Calculations with PBEsol in the unnamed plane-wave code are made, candidate by candidate, to find which of 12 crystals of space group C2/m that contain tin reaches a longitudinal speed of sound of 3.2 km/s within 0.1 km/s. For every candidate, the mean atomic mass is available in advance, as listed here.

\begin{tabular}{lr}
\hline
candidate & mean atomic mass (u) \\
\hline
Si4Sn & 46.2 \\
FeRu5Sn6 & 106.1 \\
Ba2Sn3O8 & 58.4 \\
Sn5PbS6 & 82.8 \\
NiCuPd2Sn4 & 101.2 \\
Sr4TiSnO8 & 46.1 \\
Al2Ga2SnO8 & 33.9 \\
Ce3SnO8 & 55.6 \\
Sr4GeSnO8 & 47.8 \\
NiCuAg2Sn4 & 101.6 \\
Al4SnO8 & 27.3 \\
CaAu2Sn2 & 134.3 \\
\hline
\end{tabular}

The choice is guided by earlier results for crystals of space group C2/m that contain tin, in which a higher mean atomic mass mostly came with a lower longitudinal speed of sound.

The first candidate is FeRu5Sn6, with a calculated longitudinal speed of sound of 5.0 km/s. With the result too high, CaAu2Sn2 is calculated next, as its mean atomic mass of 134.3 u is higher. The value obtained is 3.2 km/s. This crystal is therefore the one sought, and the search ends after two runs.